We want to find the pressure at which AlP (zinc blende) has a band gap of 1.65 eV, within 0.01 eV. The runs are done with PBE, using the unnamed code. We should keep in mind that runs can only be made at the following settings: -2, -1, 0, 0.9, 2.1, 4.5, 9, 15, 22.5 and 30 GPa.

The first run, at 0 GPa, gives 1.63 eV. The value is below the target. With a single point the direction is not yet known, so a second run follows at 0.9 GPa. It gives 1.61 eV. From a linear estimate based on the last two runs, the target should lie near -0.90 GPa. The run at -1 GPa, as close as the settings allow, gives 1.65 eV. That lies within the tolerance of the target, so the search ends here.